For AlMo3 (Pm-3n), the question is which biaxial strain in the (001) plane gives a mean nearest-neighbour distance of 2.541 Å, within 0.003 Å. Calculations with PBEsol, run in GPAW, are used to answer it. Keep in mind that runs exist only for -2.4, -1.2, 0, +1.2 and +2.4 %, so the answer must be one of these settings.

At 0 %, the starting point, the result is 2.533 Å.

Because stretching a crystal usually moves its atoms apart, a result that is too low tells us which side to search on. The next run uses +2.4 % and gives 2.547 Å.

A straight line through the last two runs reaches the target at about +1.4 %. The nearest available setting is +1.2 %, which gives 2.540 Å.

This is within the tolerance, so the search ends here.

Each run mentioned above appears in the table below, listed in the order of execution.

| strain (%) | mean nearest-neighbour distance (Å) |
|---|---|
| 0 | 2.533 |
| 2.4 | 2.547 |
| 1.2 | 2.540 |